We want the maximum zone-centre phonon frequency without LO shift of SiC (P6_3mc) to be 931.7 cm⁻¹, within 2.0 cm⁻¹. The question is which pressure gives this. Calculations with PBEsol in VASP 6.6.1 answer it. The allowed settings are 0, 3, 6 and 9 GPa. We cannot run a calculation at any other setting.

The first setting is 3 GPa. The value there is 918.6 cm⁻¹.

The value is below the target. We do not yet know the direction. A second run at 6 GPa gives 931.1 cm⁻¹.

That is within the tolerance, and no further run is needed.